We search for the pressure that brings the Fermi velocity of Os (hcp) to 7.967 ×10⁵ m/s. The tolerance is 0.008 ×10⁵ m/s. All runs use PBE in CP2K. Calculations can be done for 0, 2.5, 5 and 7.5 GPa and for no other setting.

We start at 0 GPa. The result is 7.796 ×10⁵ m/s. The first run at an extreme setting gave a value that was too low. This leaves settings on one side only. We therefore try 2.5 GPa. The result is 7.853 ×10⁵ m/s. The last two runs, joined by a straight line, hit the target near 7.5 GPa. The closest available setting is 7.5 GPa, which gives 7.965 ×10⁵ m/s. This result meets the target. The search stops after three runs.